## Searching among crystals of three elements for a crystal with a chosen volume per atom

Calculations at the PET-OMat-S level in UPET are used here to find, one by one, which of 12 crystals of three elements has a volume per atom of 9.8 Å³, within 0.8 Å³. The table gives the known mean atomic mass of every candidate.

| candidate | structure | mean atomic mass (u) |
|---|---|---|
| Na6SeC | R-3m | 28.6 |
| Al2BiP | P3m1 | 73.5 |
| Zn4As2S | P4/mmm | 63.3 |
| ZrMoC2 | R-3m | 52.8 |
| TiVB2 | Amm2 | 30.1 |
| Al2CuO4 | spinel | 25.9 |
| CdHg5Te6 | C2 | 156.7 |
| NbAlCo | Amm2 | 59.6 |
| Al3Bi2As | P3m1 | 95.6 |
| Fe2Ni2Pt | I4mm | 84.8 |
| Zr2HfZn | Heusler | 106.6 |
| LaAl2N3 | P-3m1 | 39.1 |

Earlier results for crystals of three elements show that those with a higher mean atomic mass mostly have a larger volume per atom. This guides the choice among the candidates.

1. For the first candidate, LaAl2N3, the volume per atom comes out at 11.4 Å³.
2. Since the result is above the target, TiVB2 is chosen next for its lower mean atomic mass of 30.1 u. Its result is 9.8 Å³.

Being within the tolerance, this crystal concludes the search.